# The thickness of a film with (100) faces needed for a chosen ionisation energy in Pb3O4 (Pbam)

Target: an ionisation energy of 6.565 eV for Pb3O4 (Pbam), with a tolerance of 0.010 eV. We vary the thickness of a film with (100) faces and calculate each case with HSE06 in the unnamed code. The available runs are at 6.8, 10.2, 13.6 and 17 Å only.

Starting from 6.8 Å, we obtain 6.753 eV. The first run used an end of the available range and gave a value above the target. Only settings on one side remain, so 10.2 Å is run next. It gives 6.659 eV. That step went the right way but not far enough, so we go on to 13.6 Å. It gives 6.603 eV. Right direction, too short a step. At 17 Å, further on, we get 6.561 eV. That lands within the tolerance around the target 6.565 eV, and we stop.